Question: which of the 13 films with (100) faces has a minimum direct gap of 4.649 eV, within 0.200 eV? I calculate the minimum direct gap with LDA in Quantum ESPRESSO 7.5, one candidate at a time.

Table of mean nearest-neighbour distance for the candidates, taken from earlier calculations:

```
candidate       crystal structure                    film  mean nearest-neighbour distance (Å)
Ga2O3(100)                   C2/m                   5.9 Å                                1.850
HfO2(100)                       –  9 Å, Hf at the surface                                2.040
Li2HfO3(100)                 C2/m                   4.7 Å                                2.066
ZnHgF4(100)                  Cmmm                   3.5 Å                                2.076
GaIn2As3(100)               I-4m2                   8.3 Å                                2.515
YSc5N6(100)                  C2/m                   9.6 Å                                2.089
IrSbS(100)                 Pmn2_1                   3.8 Å                                2.353
Pb5SeS4(100)               I4/mmm                   8.3 Å                                2.726
GaAlP2(100)                 P-4m2                   5.8 Å                                2.322
Sr2HfTiO6(100)               I4/m                  11.1 Å                                2.026
SrTiO3(100)                I4/mcm                   5.4 Å                                1.938
Zr2Hf3O10(100)                  –  9 Å, Zr at the surface                                2.047
Al2O3(100)                   C2/m                  22.7 Å                                1.778
```

For films with (100) faces, earlier results suggest that the minimum direct gap is mostly smaller where the mean nearest-neighbour distance is larger. I pick candidates on that basis. First candidate: Pb5SeS4(100). Its minimum direct gap comes out as 1.126 eV. Too low. I switch to a smaller mean nearest-neighbour distance, choosing YSc5N6(100) at 2.089 Å: 0.513 eV. YSc5N6(100) does not follow the guide: its result is further off. So mean nearest-neighbour distance is not the only thing that matters, and I continue. Since the value is too low, I pick Al2O3(100), whose mean nearest-neighbour distance is smaller at 1.778 Å. Result: 4.691 eV. This is the crystal sought. Search finished after three runs.